## Finding the biaxial strain in the (001) plane that gives CuAgS (Cmcm) a target mean nearest-neighbour distance

For CuAgS (Cmcm), find the biaxial strain in the (001) plane that gives a mean nearest-neighbour distance of 2.3044 Å, to within 0.0020 Å. You compute each setting with r2SCAN in VASP. You can run the calculation only at -3, -2, -1 and 0 %.

The first run, at 0 %, gives 2.3172 Å. The current value is too high. From physics we know that stretching a crystal usually moves its atoms apart, so −1 % is the sensible next choice. It yields 2.3039 Å. The value is within the tolerance, and the search ends after two runs. If you interpolate between the runs, you get about −0.96 % for exactly 2.3044 Å.